This section determines the strain along [1-100] under uniaxial stress at which WN (WC type) attains a transverse strain of -0.19 %, with a tolerance of 0.04 %. All runs use PBE in VASP 6.6.1. Only the settings -1.6, -0.8, +0.8 and +1.6 % can be computed.

Starting at +1.6 %, we obtain -0.38 %.

The value so far is too low. It is known that a crystal that is stretched in one direction usually shrinks across it. The next setting is therefore -0.8 %, on the side this points to. It gives 0.20 %.

By a linear estimate, the target lies at about +0.81 %. The closest setting we can use is +0.8 %, which gives -0.20 %.

This value is close enough to the target of -0.19 %. No further run is needed.